Which pressure brings the elastic constant C44 of BeO (wurtzite) to 140.11 GPa, give or take 0.50 GPa? Runs with PBEsol in Quantum ESPRESSO 7.5 settle it. The available runs cover 0, 5, 10 and 20 GPa and nothing in between.

We start at 0 GPa and obtain 137.04 GPa. With the first run at an extreme setting already falling short, the search can move in one direction only. It continues with 5 GPa and obtains 140.17 GPa. This lies close enough to the target to end the search. Between the runs, interpolation puts the exact value of 140.11 GPa at about 4.90 GPa.